**Target formation energy in crystals of space group R3: a candidate search**

For 12 crystals of space group R3, the aim is to find one with a formation energy of -0.7527 eV/atom (tolerance 0.0700 eV/atom). The formation energy was obtained one candidate at a time, using PBE in VASP 6.6.1.

Earlier calculations provide volume per atom for all candidates, as summarised below.

```
candidate   volume per atom (Å³)
ZrMn2SnO6                   12.2
NaLiNbSbS6                  25.5
ScAl5N6                     11.2
Cu2MoSnS6                   19.6
Mg3Mn18Sn7                  15.7
Pd4Se3S5                    18.7
NaLiNbVS6                   23.1
Ru4GeSn3                    16.9
Ti2Ni2N3F3                  11.5
LaFe2SbO6                   12.0
AlNi2SbO6                   10.2
FeNi2AsO6                    9.7
```

Among crystals of space group R3, volume per atom and formation energy mostly rise together according to earlier results. This trend was used to pick the next candidate. NaLiNbVS6 was calculated first and gives -0.9093 eV/atom. This is too low, so a crystal with a larger volume per atom is taken next: NaLiNbSbS6, with a volume per atom of 25.5 Å³. It gives -0.7131 eV/atom. This crystal is thus the one that was sought, found after two runs.